Calculations with HSE12s, performed in the unnamed code, are used to determine the biaxial strain in the (001) plane at which the mean nearest-neighbour distance of Sr2CaRuO6 (I4/m) equals 2.0465 Å to within 0.0007 Å. Within this study, a crystal can be evaluated at -2.4, -1.6, -0.8 and 0 % only.

The search begins at 0 %, where the result is 2.0556 Å. So far the value is too high. It is known that stretching a crystal usually moves its atoms apart. The search therefore moves to -0.8 %, and the result is 2.0514 Å. A straight line through the last two results reaches the target at about -1.73 %. The nearest available setting, -1.6 %, gives 2.0467 Å. The target of 2.0465 Å is thereby met within the tolerance, and the search stops here.